Calculations with PBEsol, run in VASP 6.6.1, are used to find the biaxial strain in the (001) plane that gives LuTa2InO8 (P2) a minimum direct gap of 3.64 eV within 0.01 eV. Runs can be carried out at the following settings only: -1.5, 0, +1.5 and +3 %.

Starting at 0 %, the result is 3.68 eV.
Since the result lies above the target and the direction is not yet known, a second run is made at +3 %, giving 3.56 eV.
A linear estimate through the two latest runs gives about +1.0 %. The run at the nearest setting, +1.5 %, yields 3.64 eV.
Since this is within the tolerance, the search is closed, having taken three runs in total.